The aim is to find, among 9 crystals of space group Imm2, a crystal whose minimum direct gap is 2.42 eV to within 0.09 eV. The minimum direct gap was computed with PBE in CP2K, one candidate at a time. All structures were taken from an earlier relaxation with PBEsol. The table below lists the mean atomic mass of each candidate, which is already known.

| candidate | mean atomic mass (u) |
|---|---|
| Sc2AlGaN4 | 30.33 |
| Al5As2P3 | 37.77 |
| CaSc2TiO6 | 27.39 |
| Al2In3P5 | 55.33 |
| Ga5As2P3 | 59.14 |
| AlGa4In2As7 | 75.71 |
| Si2GeSnO8 | 31.29 |
| YScGaN3 | 40.93 |
| In5As2P3 | 81.69 |

For crystals of space group Imm2, earlier results indicate that the minimum direct gap is mostly smaller where the mean atomic mass is higher. The choice of candidates follows this trend. We started with YScGaN3, which gives 1.61 eV. Too low a value calls for a lower mean atomic mass. The next candidate is CaSc2TiO6, at 27.39 u, and it gives 2.92 eV. A straight line through the last two results puts the target at a mean atomic mass of about 32.56 u. Of the candidates left, Si2GeSnO8 comes nearest (31.29 u), and it gives 2.42 eV. This crystal therefore meets the requirement, and no further candidates need to be calculated.